**Locating the share of P replaced by As at which InP (zinc blende) attains a given mean nearest-neighbour distance**

The aim was to find the share of P replaced by As for which InP (zinc blende) has a mean nearest-neighbour distance of 2.549 Å, to a tolerance of 0.003 Å. Calculations were carried out with PBEsol in Quantum ESPRESSO. Runs are available at 0, 25, 50, 75 and 100 % and at no other settings.

An initial calculation at 25 % returned 2.559 Å. The result lies above the target. To establish the trend, a second point was calculated at 0 %, giving 2.543 Å. Although the target of 2.549 Å is bracketed by the results for 0 % and 25 %, two neighbouring settings, neither lies within the tolerance, so the search stops without a match. The closest result is 2.543 Å, obtained with 0 %. Interpolating linearly, the target would be reached at roughly 9 %.